Finding a crystal with a chosen Young's modulus among crystals that contain yttrium

We look for a crystal with a Young's modulus of 81.6 GPa, give or take 10.0 GPa, among 10 crystals that contain yttrium. Each candidate is calculated in turn with r2SCAN+D3(BJ) in the unnamed code.

The candidates and their mean nearest-neighbour distance, as known from earlier calculations, are these:

| candidate | mean nearest-neighbour distance (Å) |
|---|---|
| YBiS2O (P4/nmm) | 2.46 |
| YSc2InN4 (P2/m) | 2.28 |
| YInO3 (R32) | 2.18 |
| YScInN3 (P3m1) | 2.31 |
| YI (P-3m1) | 3.11 |
| YSc2InN4 (I4/mmm) | 2.30 |
| Y2O3 (Ia-3) | 2.25 |
| LaYI2O2 (Imma) | 2.65 |
| YSc2GaN4 (I4/mmm) | 2.17 |
| Y2O3 (P-3m1) | 2.26 |

In crystals that contain yttrium, as earlier results show, the Young's modulus mostly decreases as the mean nearest-neighbour distance becomes larger. This served as our guide in the search. For LaYI2O2, the first candidate, the calculated Young's modulus is 55.2 GPa. Too low, so we move to a smaller mean nearest-neighbour distance. The candidate YBiS2O has 2.46 Å and gives 84.3 GPa. This crystal therefore meets the requirement, which completes the search after two runs.